I want to find which of 9 crystals of space group Pm has a volume per atom of 13.8 Å³, within 0.7 Å³. I calculate the volume per atom for one candidate at a time with PET-OMat-S+D3(BJ) in UPET 0.3.1.

The mean atomic mass is already known for every candidate and is listed below.

```
candidate     mean atomic mass (u)
Mo4Te3Se5                     96.8
W3MoTe2Se4S2                 106.9
TiSn3Se5S3                    74.6
Ta3VO10                       53.8
HfSn3Se5S3                    85.5
AlGa3In4N8                    50.5
HgPb3Se4                     142.3
ZrSn3Se5S3                    78.2
Sb4Se3SI4                    105.3
```

Previous results for crystals of space group Pm link a higher mean atomic mass with a larger volume per atom in most cases, and I choose the next candidate with that in mind.

The first candidate is W3MoTe2Se4S2, and its volume per atom comes out as 20.5 Å³. Above target. Next candidate: ZrSn3Se5S3, mean atomic mass 78.2 u, which is lower. It gives 24.4 Å³. ZrSn3Se5S3 went the wrong way, contrary to the rule of thumb. Clearly the mean atomic mass is not the only factor. To bring the value down I chose Ta3VO10, whose mean atomic mass of 53.8 u is lower. Its result is 13.6 Å³. Close enough to 13.8 Å³. This is the one.